A target minimum direct gap of 3.358 eV for PbO (single layer), within 0.008 eV, is approached by varying the strain along a shortest lattice vector under uniaxial stress, with each run computed using r2SCAN in VASP 6.6.1. The search was confined to the discrete settings 0, +0.5, +1 and +2 %.

The search is started at 0 %, where 3.276 eV is obtained. The value from the first run at an extreme setting was found to be too low, which left settings on one side only. +1 % was taken next and gave 3.358 eV. The result falls within the tolerance, and the search was terminated at this point.